Which of 14 crystals that contain iron has a density of states near the Fermi level of 1.06 states/eV per atom, within 0.03 states/eV per atom? We calculate the density of states near the Fermi level one candidate at a time with SCAN in GPAW. The structures used here were obtained from an earlier relaxation with PBE. Each candidate's mean atomic mass, known in advance, is given in the table.

```
candidate   structure  mean atomic mass (u)
LiFeP          P4/nmm                  31.3
Mn3GaFe3Bi      P-6m2                  76.4
Li2FeCoP2       P-4m2                  31.8
Al3FeNi3Cu       P4mm                  47.1
FeGe        NiAs type                  64.2
Fe2PI           P-6m2                  67.4
FePt           P4/mmm                 125.5
FeGe            P2_13                  64.2
FeNi        CsCl type                  57.3
FePd        CsCl type                  81.1
FeGe           P6/mmm                  64.2
FeNi           P4/mmm                  57.3
LiZnFe2As2       P4mm                  55.6
Mn3FeSi4           R3                  41.6
```

Guided by earlier results for crystals that contain iron, in which the density of states near the Fermi level is mostly higher where the mean atomic mass is higher, the search proceeds accordingly.

We start with FeGe (P2_13), which gives 0.77 states/eV per atom.

This is too low, so a crystal with a higher mean atomic mass follows: FePd, with 81.1 u. It gives 1.04 states/eV per atom.

This crystal meets the target of 1.06 states/eV per atom within the tolerance, so the search stops here.